Among 9 crystals of two elements, I searched for one whose Young's modulus equals 137.9 GPa to within 10.0 GPa, using HSE06 calculations in the unnamed plane-wave code, one candidate at a time. The mean nearest-neighbour distance of each candidate is known from earlier calculations and is listed below.

| candidate | structure | mean nearest-neighbour distance (Å) |
|---|---|---|
| TaAs | rock salt | 2.61 |
| CeS | rock salt | 2.79 |
| HfN | rock salt | 2.26 |
| SnO2 | fluorite | 2.19 |
| ThBi | NiAs type | 3.26 |
| WMo | CsCl type | 2.73 |
| CoSi2 | fluorite | 2.29 |
| YS | rock salt | 2.75 |
| CeO2 | fluorite | 2.34 |

In earlier results for crystals of two elements, the ones whose mean nearest-neighbour distance is larger mostly have a Young's modulus that is lower. This trend, which I apply only within crystals of two elements, guided the choice.

For the first candidate, CeO2, the calculation gives 219.8 GPa.

The value is above the target. Moving to a larger mean nearest-neighbour distance, I calculated WMo, whose mean nearest-neighbour distance is 2.73 Å, and found 405.2 GPa.

This does not follow the rule of thumb: WMo lies further from the target. The mean nearest-neighbour distance alone therefore does not decide the result, and I continued. To bring the result down, I turned to ThBi, which has a larger mean nearest-neighbour distance of 3.26 Å. Its result is 78.2 GPa.

The value is below the target. Moving to a smaller mean nearest-neighbour distance, I calculated CeS, whose mean nearest-neighbour distance is 2.79 Å, and found 137.2 GPa.

That is within the tolerance of the target, and I stopped the search at this crystal.